## Adjusting the volume per atom of Zr3HfN4 (C2/m) by strain along [100] under uniaxial stress

This section describes a search for the strain along [100] under uniaxial stress that brings the volume per atom of Zr3HfN4 (C2/m) to 12.17 Å³, within 0.01 Å³. All runs use SevenNet-l3i5 in SevenNet. Runs can be carried out at -1.5, -0.75, 0, +0.75 and +1.5 % only.

The first run, at -0.75 %, gives 12.10 Å³. The present value is too low. As stretching a crystal usually gives it more volume, the appropriate next setting is 0 %. The calculation at this setting gives 12.14 Å³.

A straight line through the last two runs reaches the target at about +0.56 %. The nearest available setting is +0.75 %, which gives 12.17 Å³. This is sufficiently close to 12.17 Å³, and the search concludes at this point.

All runs discussed in this section are collected in the following table, ordered as they were made.

| strain (%) | volume per atom (Å³) |
|---|---|
| -0.75 | 12.10 |
| 0 | 12.14 |
| 0.75 | 12.17 |